Selecting one of the crystals that contain oxygen by its minimum direct gap

The task: find, among 9 crystals that contain oxygen, one with a minimum direct gap of 4.7 eV, to within 0.2 eV. Each candidate is calculated separately with evGW0@r2SCAN in VASP. The atomic positions and cells were first relaxed with PBEsol. The mean atomic mass is already known for each candidate. The table lists it.

```
candidate             mean atomic mass (u)
Na2ScH4ClO4 (P4/nmm)                 16.20
ScNbO4 (Cmmm)                        33.64
LaSO (Cmce)                          62.32
Ca2Ti2S3O3 (Fmm2)                    32.01
SiO2 (P4_12_12)                      20.03
Ba3ZrTi2O9 (P-3m1)                   49.53
Ca3ZrTi2O9 (P-3m1)                   30.08
Ca2Zr2S3O3 (Fmm2)                    40.68
Sr3ZrTi2O9 (P-3m1)                   39.59
```

Earlier results for crystals that contain oxygen give a useful rule. A higher mean atomic mass mostly comes with a smaller minimum direct gap. So the mean atomic mass guides the choice.

We start with Na2ScH4ClO4. The result is 7.6 eV. Too high. We move to a higher mean atomic mass and pick ScNbO4, whose mean atomic mass is 33.64 u. This gives 3.9 eV. A straight line through the last two results puts the target at a mean atomic mass of about 29.87 u. Of the remaining candidates, Ca3ZrTi2O9 comes nearest (30.08 u). It gives 4.7 eV. That matches the target. The search stops here.